Goal: find the strain along [010] under uniaxial stress that brings the density of MoB (Cmcm) to 8.67 g/cm³, give or take 0.01 g/cm³. Method: HSE06, code: the unnamed code. The setup allows runs at -1.6, -0.8, 0, +0.8 and +1.6 % and at nothing in between.

Our first setting is 0 %. It gives 8.74 g/cm³. The value so far is too high. Since stretching a crystal usually lowers its density, the next setting to try is +0.8 %, which gives 8.70 g/cm³.

A straight line through the last two runs reaches the target at about +1.40 %. The nearest setting we can use is +1.6 %, and it gives 8.67 g/cm³. The result lies within the tolerance, and we stop the search at this point.